Which of 10 crystals of four elements has a bulk modulus of 45 GPa? A deviation of up to 7 GPa is accepted. The bulk modulus is computed with SevenNet-0 in SevenNet, for one crystal after another. Earlier calculations give the volume per atom for every candidate. They are listed below.

| candidate | structure | volume per atom (Å³) |
|---|---|---|
| NaLuRhSb | F-43m | 19.616 |
| Fe2CoPtB2 | Cm | 9.962 |
| Ba3TiTa2O9 | P-3m1 | 13.895 |
| La2Ti3AuSi4 | P-4m2 | 19.788 |
| LaYTi2Se6 | Fm-3m | 24.031 |
| Sr6TeCN2 | P4/mmm | 26.521 |
| CsRbSb2O6 | Fm-3m | 14.196 |
| CoNi2RuSi8 | R3m | 13.680 |
| NbW2CN2 | P3m1 | 10.768 |
| TaNbAs2P2 | Cm | 17.501 |

For crystals of four elements, earlier results show a trend. Where the volume per atom is larger, the bulk modulus is mostly lower. The choice of candidates follows this trend.

1. The first candidate is Ba3TiTa2O9. Its bulk modulus comes out as 155 GPa.
2. The value is too high. La2Ti3AuSi4 is calculated next, because its volume per atom of 19.788 Å³ is larger. The result is 108 GPa.
3. The value exceeds the target. A crystal with a larger volume per atom is chosen next: LaYTi2Se6, at 24.031 Å³. It gives 48 GPa.

The sought crystal has been found. No further candidates are checked.